**Setting the pressure for a target lattice parameter b in CsLuTi2O6 (Amm2)**

The task is to find the pressure at which CsLuTi2O6 (Amm2) has a lattice parameter b of 5.666 Å, within 0.008 Å. Calculations with SevenNet-l3i5, run in SevenNet, provide the answer. The available runs cover 0, 1.5, 3, 4.5 and 6 GPa and nothing in between.

The first run, at 4.5 GPa, gives 5.635 Å.

The value so far is too low. Since pressure usually shortens the lattice parameters, the next setting to try is 3 GPa, which gives 5.666 Å. This lies close enough to the target to end the search.